## Finding the share of Ca replaced by Sr that gives Ca3BiN (Pm-3m) a target mean nearest-neighbour distance

For Ca3BiN (Pm-3m) we ask which share of Ca replaced by Sr gives a mean nearest-neighbour distance of 2.72 Å within 0.01 Å. The answer comes from a series of PET-OMAD-S calculations carried out in UPET. Our choice is restricted to 0, 33.3, 66.7, 83.3 and 100 %, because these are the only settings at which a run can be done.

Our first calculation is at 100 %. It gives 2.80 Å. The first run used a setting at one end of the range, and its value came out too high. That leaves only settings on one side, so the next run uses 66.7 %, which gives 2.72 Å. This is close enough to 2.72 Å, so the search is complete after two runs.